At which biaxial strain in the (110) plane does the maximum zone-centre phonon frequency without LO shift of K2TaNbO6 (P4/mmm) reach 706 cm⁻¹, within 2 cm⁻¹? This is answered by calculations with PET-MAD-S 1.6 in UPET 0.3.1. The setting can take only the values -0.5, 0, +0.5 and +1 %, and each run uses one of these.

A first calculation at 0 % gives 730 cm⁻¹. The result exceeds the target, but from one run alone the direction of change is unknown. A second run at +0.5 % gives 717 cm⁻¹.

A straight line through the last two runs reaches the target at about +0.92 %. The nearest available setting is +1 %, which gives 705 cm⁻¹. The result lies within the tolerance of the target value, and the search stops after three runs.